PBE calculations in VASP 6.6.1, one candidate at a time, are used to find which of 10 crystals that contain zirconium reaches an effective hole mass of 0.9 mₑ within 0.1 mₑ.

From earlier calculations, the candidates have the following band gaps:

| candidate | structure | band gap (eV) |
|---|---|---|
| SrSc2ZrO6 | R32 | 3.109 |
| Zr3Si5C8 | P3m1 | 0.829 |
| LiYZrHfO6 | I-4 | 3.941 |
| Y2ZrS2N2 | P-6m2 | 0.838 |
| Zr2HfSi3C6 | P31m | 0.939 |
| CaSc2ZrO6 | R32 | 3.149 |
| SrZrTiPbO6 | Pmm2 | 2.392 |
| Y2Sc2ZrHfO10 | Cm | 4.546 |
| BaSrZr2O6 | Cmmm | 3.152 |
| CaZrHfPbO6 | R3m | 3.585 |

Guided by earlier results, in which crystals that contain zirconium with a larger band gap mostly show a larger effective hole mass, the search proceeds accordingly.

1. For Y2Sc2ZrHfO10, the first candidate, the effective hole mass is 1.8 mₑ.
2. Too high. A smaller band gap is needed, so SrZrTiPbO6 (band gap 2.392 eV) is calculated, giving 0.6 mₑ.
3. A straight line through the last two results puts the target at a band gap of about 2.930 eV. Of the remaining candidates, SrSc2ZrO6 (3.109 eV) comes nearest and gives 0.9 mₑ.

This crystal meets the target of 0.9 mₑ, ending the search after three runs.